# Matching a target band gap within a set of crystals that contain lead

Search among 14 crystals that contain lead for a band gap of 1.878 eV, within 0.100 eV. Method: PBEsol in GPAW, one candidate per run. Structures: relaxed with r2SCAN prior to these calculations.

The mean atomic mass of each candidate is already known:

| candidate | structure | mean atomic mass (u) |
|---|---|---|
| BaSr2Hf4PbO12 | I4/mmm | 71.29 |
| NbPb2BiO6 | I4/m | 81.23 |
| ZrSnPb2O6 | Pmm2 | 72.03 |
| Pb10SeS9 | C2/m | 121.98 |
| ZrSiPb2O6 | Amm2 | 62.97 |
| WPb3S6 | Fm-3m | 99.78 |
| SnPb | P-6m2 | 162.95 |
| Sr2TiPbO6 | P4/mmm | 52.63 |
| ZnPbSeS | P4/mmm | 95.90 |
| HgPb2TeSe2 | Immm | 150.09 |
| GePb2O6 | C222 | 64.78 |
| MgPbSeS | P4/mmm | 85.63 |
| Pb2TeS | P4/mmm | 143.51 |
| Ca3PbSe4 | Pmmm | 80.41 |

For crystals that contain lead, earlier results indicate that band gaps mostly fall as mean atomic masses rise. Candidates are chosen accordingly.

The search begins with Pb10SeS9, which gives 0.360 eV.

The value is too low. Ca3PbSe4, with a lower mean atomic mass of 80.41 u, comes next and gives 1.866 eV.

This crystal is the one sought. Search complete.